Calculations with SevenNet-l3i5 in SevenNet 0.13.0 were made for one candidate after another, to find among 10 crystals of two elements one with a shear modulus of 42.1 GPa within 2.0 GPa. Earlier calculations had already given the volume per atom of every candidate. These values were as follows.

```
candidate    structure  volume per atom (Å³)
InN        zinc blende                 16.19
PtSn         CsCl type                 19.31
BeSe       zinc blende                 17.41
Ga2O3             R-3c                 10.07
Ge7Pb             Pmm2                 25.90
Fe2Ni           I4/mmm                 11.57
TiPd7            Fm-3m                 15.36
Mo3Si            Pm-3n                 14.89
Fe3W             Fm-3m                 12.61
Ni2Cu3            C2/m                 11.31
```

Earlier results for crystals of two elements had shown that those with a larger volume per atom mostly had a lower shear modulus. This guided the choice of candidates.

The first candidate, Fe2Ni, gave a shear modulus of 62.3 GPa. This was too high, so a crystal with a larger volume per atom came next: TiPd7, with 15.36 Å³. It gave 58.3 GPa. The result exceeded the target, and PtSn, whose volume per atom was 19.31 Å³, was chosen for its larger volume per atom. It gave 1.2 GPa. Following a straight line through the two latest results, the target lay at a volume per atom of about 16.48 Å³. InN, at 16.19 Å³, was the nearest of those left and gave 46.2 GPa. A straight line through the last two results put the target at a volume per atom of about 16.47 Å³. Of the remaining candidates, BeSe (17.41 Å³) came nearest and gave 42.4 GPa. This was the crystal that had been looked for, and the search ended.